Calculations with M06-2X in VASP are made, one candidate after another, to find which of 11 crystals of three elements reaches a band gap of 7.063 eV within 0.100 eV. All structures used here were first relaxed with HSE06.

The following table gives the mean atomic mass of every candidate, which is available beforehand:

| candidate | structure | mean atomic mass (u) |
|---|---|---|
| ZnSiSb2 | I-42d | 84 |
| SrCaO2 | P-3m1 | 40 |
| AlCuO2 | P6_3/mmc | 31 |
| ZnCN2 | I-42d | 26 |
| SrSnO3 | I4/mcm | 51 |
| ZnSiAs2 | I-42d | 61 |
| ZnSnO3 | I4/mcm | 46 |
| MgCN2 | I-42d | 16 |
| AlCuSe2 | P6_3/mmc | 62 |
| AlCuS2 | P6_3/mmc | 39 |
| SiGe5N8 | Pm | 36 |

For crystals of three elements, previous results indicate that the band gap is mostly smaller where the mean atomic mass is higher. The choice of the next candidate is based on this trend. The first calculation concerns MgCN2, and the result is 7.379 eV. As the result exceeds the target, the next candidate should have a higher mean atomic mass. ZnCN2, with 26 u, gives 7.059 eV. This value agrees with the target of 7.063 eV within the tolerance, so this crystal is the one sought.